Which of 11 crystals that contain antimony has a maximum zone-centre phonon frequency without LO shift of 170.66 cm⁻¹, within 10.00 cm⁻¹, is determined by calculating the maximum zone-centre phonon frequency without LO shift for one candidate at a time with PET-OMAD-S in UPET.

Listed below is the volume per atom of every candidate, as known from earlier calculations.

```
candidate	volume per atom (Å³)
GaAlSb2 (R-3m)	23.2
AlGaSbN (P-6m2)	20.3
Ga4SbAs3 (P3m1)	24.1
Al4SbAs2N (Pmm2)	20.1
CdSnSbCl (Pmmn)	26.0
Nb2BiSbO10 (Pm)	14.1
Al2SbAs (P4/mmm)	20.7
Al4SbAs2P (Pm)	23.6
LiZnSb (P4/nmm)	20.2
Hf3Sb2S3 (P-62m)	22.2
Al2In2SbAs3 (Amm2)	26.9
```

For crystals that contain antimony, earlier results indicate that the maximum zone-centre phonon frequency without LO shift is mostly lower where the volume per atom is larger. Candidates are chosen accordingly. The first candidate is Al4SbAs2P, with a calculated maximum zone-centre phonon frequency without LO shift of 410.77 cm⁻¹. With the result too high, CdSnSbCl is calculated next, as its volume per atom of 26.0 Å³ is larger. The value obtained is 144.88 cm⁻¹. A smaller volume per atom is sought because the last value is too low. The candidate Ga4SbAs3 (24.1 Å³) is taken and gives 250.19 cm⁻¹. From the results so far and the rule guiding the search, a volume per atom between 24.1 Å³ and 26.0 Å³ is indicated for the wanted crystal. No untried candidate falls in this range, and the search is ended after three runs. The closest result was obtained for CdSnSbCl, with 144.88 cm⁻¹.